Target: a net spin moment per atom of 0.21 μB, within 0.01 μB. Candidates: 8 crystals that contain vanadium. Each is calculated in turn with WC in Quantum ESPRESSO. The calculations used structures relaxed earlier with PBE.

The following table gives the density of states near the Fermi level of the candidates. These values come from earlier calculations.

```
candidate  structure  DOS within 0.2 eV of the Fermi level (states/eV per atom)
TaVSe4          Cmmm                                                       0.71
VO2         P4_2/mnm                                                       0.52
TaV2MoO6          R3                                                       0.42
VAlBi         P3_112                                                       0.64
VWN2          P4/mmm                                                       0.72
V6CoCu         P-6m2                                                       1.53
Li2VTe2        P-4m2                                                       0.52
VO2           rutile                                                       0.51
```

Guide for the search: earlier results for crystals that contain vanadium. In these, the net spin moment per atom is mostly smaller where the density of states near the Fermi level is higher.

The search starts with TaV2MoO6. The calculated net spin moment per atom is 0.31 μB. Since the value is too high, VAlBi follows. Its density of states near the Fermi level of 0.64 states/eV per atom is higher. The calculation gives 0.21 μB. The tolerance is met. This crystal is the result of the search.